This page records a search among 16 crystals that contain tin for a Young's modulus of 100 GPa, with a tolerance of 6 GPa. Each candidate is calculated in turn with PET-OMAD-S in UPET. We already have the volumes per atom of all the candidates from earlier work:

| candidate | structure | volume per atom (Å³) |
|---|---|---|
| Li2HgSnSe3S | Cm | 24.76 |
| CuAg4AuSn6 | R-3 | 21.75 |
| Sn3N4 | P6_3 | 16.57 |
| Si8SnC3 | Cm | 15.42 |
| Ge11Sn | P3m1 | 23.75 |
| Ca2ZrSnS6 | P2_1/c | 21.59 |
| CuAgHgSnS4 | I-4 | 22.28 |
| Pd2SnBi | P-6m2 | 20.87 |
| Sn3TeSe2 | P-3m1 | 27.80 |
| Si5Sn | P3m1 | 22.15 |
| Ag2HgSnSe3S | Cm | 26.41 |
| Cd3SnS4 | Pm-3m | 20.48 |
| LiPd2Sn | Heusler | 15.25 |
| GeSnTeSe | P4/mmm | 26.46 |
| Si4Ge3Sn3 | Imm2 | 24.82 |
| Zn4Si2GeSnN8 | P1 | 11.27 |

Among crystals that contain tin, a larger volume per atom has mostly gone with a lower Young's modulus in earlier results. We use this to choose the next candidate. We start with Si8SnC3, which gives 193 GPa. This is above the target, so we move to a crystal with a larger volume per atom, namely Ge11Sn (23.75 Å³), which gives 86 GPa. The linear estimate from the last two results is a volume per atom of about 22.66 Å³. The closest remaining candidate is CuAgHgSnS4, at 22.28 Å³, which gives 44 GPa. Against the rule of thumb, CuAgHgSnS4 ends up further from the target. The volume per atom is therefore only part of the picture, and the search continues. Since the value is too low, a crystal with a smaller volume per atom comes next. That is Sn3N4, at 16.57 Å³, and it yields 96 GPa. The result meets the target of 100 GPa, so this is the crystal we wanted.